Solving for share of Ni replaced by Cu: the longitudinal speed of sound of Co3Ni5 (P2/m)

We look for the share of Ni replaced by Cu that brings the longitudinal speed of sound of Co3Ni5 (P2/m) to 4.83 km/s within 0.04 km/s, using EAM in LAMMPS. Only 0, 20, 60, 80 and 100 % are available as settings for the runs.

The first run, at 80 %, gives 5.06 km/s. Since the value is too high and the direction unknown, we add a run at 20 %. It returns 5.55 km/s. The direction is wrong. At 100 %, on the other side, we obtain 4.80 km/s. With this run the target 4.83 km/s is met within the tolerance. The search is complete after three runs. Interpolation between the runs puts exactly 4.83 km/s at about 97.7 %.